Aim of this series: the biaxial strain in the (001) plane giving Mg2As2O7 (C2/m) a mean nearest-neighbour distance of 1.784 Å within 0.001 Å, found from runs with PBEsol in SIESTA. Only the settings -2, -1, 0, +1 and +2 % were available for runs.

First run at 0 %: 1.781 Å. Result too low. Because stretching a crystal usually moves its atoms apart, the search moved to +1 %, which returned 1.784 Å. The search ended here, since the result was inside the tolerance. Total: two runs.